This section describes a search for the pressure that brings the lattice parameter a of CaCo2SnO6 (R32) to 5.2017 Å, within a tolerance of 0.0020 Å. All runs used LDA in CP2K. Runs could be performed only at 0, 3, 6 and 9 GPa.

Starting at 0 GPa, we obtain 5.2177 Å. Our value is too high. We know that pressure usually shortens the lattice parameters, so the next setting to try is 3 GPa, and it yields 5.2008 Å. This is within the tolerance, so the search is complete.